I searched for the share of N replaced by O at which the maximum gap near the Fermi level of Si3N4 (P6_3/m) comes to 3.95 eV, with a tolerance of 0.03 eV, running PBE in VASP 6.6.1. The structures were relaxed beforehand with PBEsol, not with the method used for these values. Runs are only possible at 0, 4.17, 6.25 and 12.5 %, so I'll stick to those.

First I tried 4.17 %. That gives 4.27 eV.

The value is above the target, and with a single point I can't tell the direction, so I tried 0 % next, which gives 4.28 eV.

The change moved away from the target, so the next run was at 6.25 %, in the other direction, which gives 3.97 eV.

That meets the target within the tolerance, after three runs.